# Finding a crystal with a target elastic constant C44 among crystals that contain magnesium

The task is to pick, from 8 crystals that contain magnesium, a crystal whose elastic constant C44 is 71.7 GPa, within 1.0 GPa. The elastic constant C44 is computed with PBE in VASP 6.6.1, one candidate after another.

Earlier calculations give the mean nearest-neighbour distance for every candidate, listed below.

| candidate | structure | mean nearest-neighbour distance (Å) |
|---|---|---|
| PrMgCd2 | Heusler | 3.197 |
| MgZnO2 | P-4m2 | 1.991 |
| MgCd3Se4 | P3m1 | 2.651 |
| Mg3Cd3Se5S | P3m1 | 2.593 |
| Mg2MnIn | Heusler | 2.967 |
| MgIn3 | P4/mmm | 3.229 |
| Mg5Te2SeS2 | I-4m2 | 2.599 |
| MgZnGe2O6 | R3 | 1.923 |

To choose the next candidate, it helps that for crystals that contain magnesium a larger mean nearest-neighbour distance has mostly gone with a lower elastic constant C44 in earlier results. For the first calculation I took PrMgCd2. The result is 32.2 GPa. That is too low, so the next candidate should have a smaller mean nearest-neighbour distance: MgZnO2, with 1.991 Å. It gives 71.2 GPa. This crystal matches the target within tolerance, which ends the search.